We search 12 crystals of four elements for a minimum direct gap of 5.57 eV within 0.20 eV, computing one candidate at a time with HSE06 in VASP 6.6.1. Before these calculations, another method, PBEsol, relaxed the structures.

The mean atomic mass is known for all candidates and appears in the following table.

| candidate | mean atomic mass (u) |
|---|---|
| Ba3BPO3 (P6_3/mmc) | 63 |
| ScInSi2O7 (C2) | 30 |
| Na2Ga2Te3Se (Fmm2) | 81 |
| Sr6TeCN2 (P4/mmm) | 69 |
| BaSc2ZrO6 (P2_1/c) | 41 |
| ZnSnTeSe (Pm) | 98 |
| ZnCdTeSe (P3m1) | 96 |
| LuYSi2O7 (C2) | 39 |
| Li2VBiO6 (R3) | 37 |
| CsTlSnF6 (P3m1) | 63 |
| AlIn3SbP3 (Pmm2) | 73 |
| Rb2ScAgCl6 (P4/mmm) | 54 |

For crystals of four elements, previous calculations show that mean atomic mass and minimum direct gap mostly move in opposite directions. A higher mean atomic mass thus points to a smaller minimum direct gap, and we choose accordingly.

For Li2VBiO6, the first candidate, you obtain 2.45 eV. The result lies below the target. You move to a lower mean atomic mass and pick ScInSi2O7 (30 u), which yields 5.48 eV. The value is close enough to 5.57 eV, so this crystal is the answer.